The question addressed was at what share of Br replaced by Cl the formation energy of Cs2GeSnBr6 (P4/mmm) would be -1.4304 eV/atom, with a tolerance of 0.0070 eV/atom. It was answered by a series of PBEsol calculations in GPAW. The calculations were restricted to 0, 33.3, 50, 83.3 and 100 %, and no other settings were available.

A first calculation was carried out at 50 % and gave -1.3852 eV/atom. The value was above the target. To establish the direction of change, a second run was made at 83.3 %, and it gave -1.4318 eV/atom. This met the target of -1.4304 eV/atom within the tolerance, and no further runs were made. From interpolation between the results, the value of -1.4304 eV/atom itself would be obtained at roughly 82.3 %.